## Finding a crystal with a given minimum direct gap among crystals of space group P3m1 that contain oxygen

Using FLEUR with PW91, the minimum direct gap was computed candidate by candidate to find which of 12 crystals of space group P3m1 that contain oxygen comes to 4.371 eV within 0.100 eV. All crystal structures were relaxed beforehand with PBE. The mean atomic mass is already known for every candidate and is listed below.

| candidate | mean atomic mass (u) |
|---|---|
| La2YScO6 | 50.77 |
| YAlO3 | 32.78 |
| YScO3 | 36.37 |
| MgZnO2 | 30.42 |
| La2LuYO6 | 63.77 |
| MgZn2O3 | 33.84 |
| SrCeO3 | 55.15 |
| MgZn2CdO4 | 41.43 |
| LaYO3 | 55.16 |
| LaAlO3 | 42.78 |
| LaLuO3 | 72.38 |
| LuYO3 | 62.37 |

Since, for crystals of space group P3m1 that contain oxygen, a higher mean atomic mass has mostly been found together with a larger minimum direct gap, this trend served as a guide for the choice.

Calculation starts with MgZn2CdO4, which gives 0.493 eV. Since the value is below the target, the next choice is LaLuO3, whose mean atomic mass is higher at 72.38 u. The result is 4.380 eV. This crystal is therefore the one sought, and the search ends here.